The aim is to find the strain along [1-100] under uniaxial stress at which Ga2TeSe (P-6m2) has a band gap of 0.750 eV, within 0.010 eV. Method: HSE06@PBE in GPAW 26.7.0. Structures had been relaxed with PBE+D3(BJ) before these calculations. Runs are possible only at the following settings: -1.6, -0.8, 0 and +0.8 %.

First run: −1.6 %, result 0.888 eV. Starting at the extreme setting left a value that is too high. Every remaining setting lies on one side. The next run uses −0.8 % and gives 0.821 eV.

A straight line through the two latest runs points to about +0.05 %. The run at 0 %, closest to it, gives 0.750 eV. This meets the target of 0.750 eV within the tolerance, and the search ends after three runs.